# Tuning the lattice parameter c of Si4GeSnO12 (C2) by pressure

Using PET-OMat-S+D3(BJ) in UPET 0.3.1, we search for the pressure that gives Si4GeSnO12 (C2) a lattice parameter c of 11.0452 Å, within 0.0200 Å. The settings available for the runs were 0, 2, 4 and 8 GPa, and no others.

The first run, at 0 GPa, gives 11.2408 Å.

The value so far is too high. Since pressure usually shortens the lattice parameters, the next setting should lie on the side that corrects this, so we try 4 GPa, which gives 11.0403 Å. With this result inside the tolerance, we can stop the search.